For SiC (P6_3mc), we search for the strain along [0001] under uniaxial stress that gives a mean nearest-neighbour distance of 1.8840 Å, within 0.0008 Å, using PBEsol as implemented in VASP. We compute this quantity only at -2.4, -1.6, -0.8 and 0 %.

We start at -0.8 % and obtain 1.8817 Å.

Because stretching a crystal usually moves its atoms apart and the present value is too low, we choose 0 % as the next setting. It gives 1.8856 Å.

The results for -0.8 % and 0 % enclose the target of 1.8840 Å, but the available settings do not allow a closer approach. The nearest result comes from 0 % and equals 1.8856 Å. Linear interpolation gives an estimate of about -0.33 % for the target.